**Finding the biaxial strain in the (001) plane that gives Al4Co2RhRu (I4/mmm) a chosen strain normal to the plane**

At which biaxial strain in the (001) plane does the strain normal to the plane of Al4Co2RhRu (I4/mmm) reach -0.8 %, within 0.1 %? This section answers the question with HSE06 calculations in the unnamed code. Keep in mind that the settings are fixed in advance. Only -1.5, -0.75, +0.75 and +1.5 % can be used.

A first calculation at +0.75 % yields -0.4 %. To correct a value that is too high, we use the fact that a crystal that is stretched in a plane usually gets thinner across it. This leads to +1.5 %, and the run gives -0.8 %. With this result close enough to -0.8 %, the search ends after two runs.